# Selecting among crystals of space group P-3m1 that contain tellurium by maximum zone-centre phonon frequency without LO shift

The question is which of 10 crystals of space group P-3m1 that contain tellurium has a maximum zone-centre phonon frequency without LO shift of 136.24 cm⁻¹, within 3.00 cm⁻¹. The maximum zone-centre phonon frequency without LO shift is calculated for one candidate at a time, with PET-OMat-S in UPET 0.3.1. We already have the mean nearest-neighbour distance of each candidate from earlier calculations. The values are as follows.

| candidate | mean nearest-neighbour distance (Å) |
|---|---|
| Mn3CdTe4 | 2.8901 |
| Mn3HgTe4 | 2.8845 |
| Fe2TeSe | 2.5404 |
| Mg2ZnTeSe2 | 2.7841 |
| NiPtTe2 | 2.7107 |
| Ge2SnTe2Se | 2.9721 |
| Mn3ZnTe4 | 2.8547 |
| Fe5NiTe6 | 2.5640 |
| NaLiHg2Te2 | 3.1348 |
| MgPb2Te2Se | 3.0611 |

Among crystals of space group P-3m1 that contain tellurium, a larger mean nearest-neighbour distance mostly goes with a lower maximum zone-centre phonon frequency without LO shift. Earlier results show this. We use it to choose the next candidate.

We start with Mn3ZnTe4. The calculation gives 151.53 cm⁻¹. Since the result is too high, the next candidate has a larger mean nearest-neighbour distance. It is Mn3CdTe4, whose mean nearest-neighbour distance is 2.8901 Å. The calculation gives 146.61 cm⁻¹. The value is too high. We therefore choose a crystal with a larger mean nearest-neighbour distance. That crystal is MgPb2Te2Se, with 3.0611 Å. It gives 201.98 cm⁻¹. MgPb2Te2Se did not bring the value closer to the target. The rule of thumb fails in this case. So the mean nearest-neighbour distance does not settle everything. We go on with the search. Since the result is too high, the next candidate has a larger mean nearest-neighbour distance. It is NaLiHg2Te2, whose mean nearest-neighbour distance is 3.1348 Å. The calculation gives 137.54 cm⁻¹. This value is close enough to 136.24 cm⁻¹. The search is complete after four runs.